**Determination of the number of layers that sets the band gap of MoS2 (P6_3/mmc)**

Calculations with PBE in FLEUR determine which number of layers brings the band gap of MoS2 (P6_3/mmc) to 0.91 eV, within 0.04 eV. The crystal structures were relaxed beforehand with PBE+D3(BJ). The settings at which a run can be performed are 1, 2, 3 and 4 layers, and no intermediate values are available.

At 3 layers, the first calculation yields 1.00 eV. Since the value is too high and its dependence on the setting is not yet known, a second run is made at 4 layers. It gives 0.91 eV. The value is within the tolerance. The search ends.